**SiO2 (rutile): biaxial strain in the (001) plane required for a given strain normal to the plane**

The biaxial strain in the (001) plane at which the strain normal to the plane of SiO2 (rutile) equals 0.5 %, to within 0.1 %, is found by calculations in CP2K with revPBE+D3(BJ). The set of settings for which results can be obtained is limited to -2, -1, +1 and +2 %.

At +2 %, the first run yields −0.9 %. The last result is too low, and a crystal that is stretched in a plane usually gets thinner across it. Accordingly, −1 % is tried next. It yields 0.5 %. This meets the target 0.5 % within the tolerance. The search ends, having taken two runs.